The aim is to find which of 13 crystals that contain nitrogen has a transverse speed of sound of 5.8 km/s, to within 0.1 km/s. The transverse speed of sound is calculated for one candidate at a time with PET-OMAD-S in UPET 0.3.1. For reference, the table below lists the volume per atom of every candidate from previous calculations.

| candidate | structure | volume per atom (Å³) |
|---|---|---|
| Pb2NCl | R-3m | 22.05 |
| Zr2Hf2TiN5 | I4mm | 11.19 |
| Ti2TaNbN4 | R3m | 9.90 |
| Ti6CN5 | C2/m | 9.37 |
| Ti2WMoCN | Imm2 | 12.20 |
| HfTiNb2C2N2 | P3m1 | 10.70 |
| Al3GaIn2N6 | Cm | 12.14 |
| Zr3Hf2N5 | R-3m | 11.62 |
| HfMoN | P3m1 | 13.36 |
| InAlN2 | P4/nmm | 10.64 |
| ZrHfCN | Pm | 12.05 |
| SiGe5N8 | I-4 | 11.00 |
| MgZr2IN3 | P4/mmm | 15.11 |

The choice is guided by earlier results for crystals that contain nitrogen: in these, the transverse speed of sound is mostly lower where the volume per atom is larger.

1. The first calculation, for InAlN2, gives a transverse speed of sound of 4.4 km/s.
2. As the result is too low, the search moves to a smaller volume per atom, choosing Ti6CN5 (9.37 Å³). This gives 5.7 km/s.

This is the crystal that matches 5.8 km/s, so the search finishes here.